We look for the strain along [010] under uniaxial stress that gives Mo4Te2Se5S (Pm) a density of 7.314 g/cm³, within 0.005 g/cm³. Each run is a PBE+D3(BJ) calculation in GPAW. Only the settings -2.25, -1.5, -0.75 and 0 % can be used for the runs.

Run 1 is at 0 %. We get 7.244 g/cm³. With -1.5 % we get 7.313 g/cm³. We chose this setting because the last value was too low and stretching a crystal usually lowers its density. That meets the target of 7.314 g/cm³. No more runs are needed.